# A screen of crystals that contain aluminium for a desired minimum direct gap

The aim is to identify, among 9 crystals that contain aluminium, one with a minimum direct gap of 0.61 eV within 0.09 eV, and to this end the candidates are calculated one at a time with rVV10 in VASP 6.6.1. The formation energy of each candidate, known from earlier calculations, is listed in the following table.

| candidate | structure | formation energy (eV/atom) |
|---|---|---|
| AlSb | zinc blende | -0.1750 |
| Al2GaIn2N5 | R3m | -0.5943 |
| AlBN2 | C2/m | -0.9192 |
| AlN | P-6m2 | -1.0964 |
| AlN | WC type | -0.6508 |
| AlGaS2Br2 | Pmm2 | -1.0099 |
| MgAl2Se4 | R-3m | -0.9575 |
| AlB2N3 | Fmm2 | -1.1315 |
| AlBP2 | P-6m2 | 0.3558 |

For crystals that contain aluminium, earlier results indicate that a higher formation energy mostly comes with a smaller minimum direct gap. This relation is used to direct the search.

The search begins with AlGaS2Br2, whose minimum direct gap comes out as 1.41 eV. The result lies above the target, so the next candidate should have a higher formation energy. This is AlN (WC type), whose formation energy is -0.6508 eV/atom, and it yields 1.56 eV. The outcome for AlN (WC type) goes against the rule of thumb, since it lies further from the target, and so the formation energy cannot be all that matters. The search carries on. Because the value exceeds the target, Al2GaIn2N5 is tried next, since its formation energy of -0.5943 eV/atom is higher. It returns 0.60 eV. This crystal thus meets the target of 0.61 eV, which concludes the search.